The target is a refractive index of 1.968, within 0.040. There are 12 crystals that contain gallium to choose from. Each is calculated in turn with PBE in VASP 6.6.1. Earlier calculations give the band gap of each candidate. The table lists these values.

| candidate | structure | band gap (eV) |
|---|---|---|
| Al5GaAs4P2 | Cm | 1.4 |
| Al4GaP5 | I-4m2 | 1.6 |
| MgZnGa4O8 | F-43m | 2.6 |
| Al3Ga2InN6 | P31m | 2.0 |
| Al3GaP4 | P-43m | 1.7 |
| Ga2CdSe4 | I-4 | 1.3 |
| GaHO2 | Pmn2_1 | 3.0 |
| Ga3AlN4 | P-43m | 2.2 |
| LiGaC | P6_3/mmc | 1.1 |
| LaYGa2O6 | R32 | 3.5 |
| Ga2O3 | C2/m | 2.0 |
| Li3Al2GaO6 | P31m | 1.4 |

For crystals that contain gallium, earlier results link the band gap and the refractive index. A larger band gap mostly means a lower refractive index. The choice of candidates follows this rule.

The search begins with LiGaC. Its refractive index is 3.352. This is too high, so the next candidate has a larger band gap: GaHO2, with 3.0 eV. It gives 1.996. With 1.996, GaHO2 meets the target. In total, two runs were made.